For Ge2BiSbTe5 (Cm), the share of Te replaced by Se was sought at which the formation energy equalled -0.097 eV/atom to within 0.006 eV/atom. All runs used PBEsol in VASP. The available runs covered 0, 20, 60, 80 and 100 %, and nothing in between or beyond.

A first calculation at 20 % returned -0.109 eV/atom. The first value was below the target. A probe at 60 % was made next and yielded -0.171 eV/atom. The last step went the wrong way, so the next run was at 0 %, on the other side. It gave -0.077 eV/atom. Although -0.097 eV/atom fell between the results for 0 % and 20 %, neither was within the tolerance, and these two settings were adjacent. The closest run was 20 %, which gave -0.109 eV/atom. By linear interpolation, the target corresponded to about 13 %.